### Searching over the biaxial strain in the (11-20) plane for a wanted minimum direct gap in GaAlN2 (P3m1)

We look for the biaxial strain in the (11-20) plane that brings the minimum direct gap of GaAlN2 (P3m1) to 2.63 eV (tolerance 0.01 eV), calculating with PBEsol in SIESTA 5.4.2. All structures had been relaxed with PBE before these calculations. The available settings are -2.4, -1.6, -0.8 and 0 %, and no others.

Run one is at -0.8 % and yields 2.69 eV.

That is too high. One run alone does not tell which way to go, so the next is at 0 %. It gives 2.63 eV. Good enough. The search is finished.